For Zn3CdTe2S2 (Cmm2), the biaxial strain in the (010) plane is varied until the density comes to 5.28 g/cm³ within 0.01 g/cm³. Runs use VASP with r2SCAN. Each run must use one of the following settings: -2, -1, 0, +1 and +2 %.

Run 1 at −1 %: 5.22 g/cm³.

The current value is too low. Since stretching a crystal usually lowers its density, the next run uses −2 %, which gives 5.28 g/cm³.

That is close enough to 5.28 g/cm³, and no further runs are made.